This search looks for the strain along [100] under uniaxial stress that gives PrBi2IO4 (P4/mmm) a transverse strain of 0.18 %, within 0.04 %. All runs use PBEsol in the unnamed code. Only a fixed set of settings is available for runs, namely -1, -0.5, +0.5 and +1 %.

Starting at +1 %, we get -0.36 %. We know that a crystal that is stretched in one direction usually shrinks across it. With the current value too low, that points toward -0.5 %, which comes out at 0.19 %.

This falls inside the tolerance, so the search is finished. Interpolated between the runs, exactly 0.18 % falls at about -0.473 %.